At what biaxial strain in the (0001) plane does the mean nearest-neighbour distance of ZnCdO2 (P3m1) come to 2.0391 Å, within 0.0007 Å? The runs below, done with PBEsol in VASP, answer this. I should say that runs are possible at -1.5, -0.75, 0, +0.75 and +1.5 % and at nothing in between.

At +0.75 %, the first calculation gave 2.0361 Å.

The value so far is too low. Since stretching a crystal usually moves its atoms apart, the next setting belongs on the side that corrects this, so I tried +1.5 %, which gives 2.0392 Å.

That meets the target within the tolerance, so there was no need to go further. In all, the search used two runs.

An interpolation between the runs suggests that exactly 2.0391 Å would be reached near +1.476 %.